At which shear strain between [110] and [001] does the mean nearest-neighbour distance of Na (bcc) reach 3.587 Å, within 0.003 Å? Calculations with MACE-MPA-0 in MACE 0.3.16 can answer this. Runs were possible at a fixed set of settings only. These were 0, +1.12, +2.25 and +3.38 %.

The first run is at 0 %. It gives 3.623 Å. A value that is too high at an end of the range leaves just one direction to go. So the search moves to +1.12 %. This run gives 3.604 Å. Draw a straight line through the last two points. It reaches the target near +2.1 %. At +2.25 %, the nearest option, the result is 3.585 Å. This is close enough to the target of 3.587 Å. The search stops after three runs.